## Which of the crystals of four elements has the desired transverse speed of sound?

The task is to find, among 11 crystals of four elements, a crystal with a transverse speed of sound of 3.2 km/s, give or take 0.1 km/s. Calculations with PET-OMat-S, carried out in UPET 0.3.1, are made for one candidate after another.

The table below lists, for each candidate, the volume per atom obtained in earlier calculations.

| candidate | structure | volume per atom (Å³) |
|---|---|---|
| TiCo3Ni3W | Pmm2 | 11.66 |
| AlGa2InSb4 | Amm2 | 31.68 |
| Sc2Al2InN5 | R3m | 10.59 |
| Fe5Co3NiPt | Amm2 | 11.82 |
| Al3Ga3In2As8 | C2 | 25.10 |
| Al3Ga2InTe6 | Cm | 26.76 |
| Ta4V6SiSn | P-3m1 | 15.50 |
| Mg3HgGe2Se8 | C2 | 27.28 |
| Mg2ZnCdS4 | P3m1 | 23.12 |
| ZnBe3Se2S2 | R3m | 17.34 |
| Ti2NbVO8 | C222 | 12.37 |

Earlier results for crystals of four elements show that those with a larger volume per atom mostly have a lower transverse speed of sound. This trend guides the choice of which candidate to try next.

The first candidate is Al3Ga2InTe6, and its transverse speed of sound comes out as 1.7 km/s. Since the value lies below the target, we turn to a crystal with a smaller volume per atom, namely Ta4V6SiSn with 15.50 Å³, and obtain 2.6 km/s. The result falls short of the target. We therefore choose Sc2Al2InN5, with its smaller volume per atom of 10.59 Å³, and the calculation gives 4.9 km/s. From the last two points, a straight line reaches the target at a volume per atom of about 14.22 Å³. We therefore calculate Ti2NbVO8, whose volume per atom of 12.37 Å³ is closest, and obtain 3.2 km/s. With that, the search is over, since this crystal matches the target within the tolerance after four runs.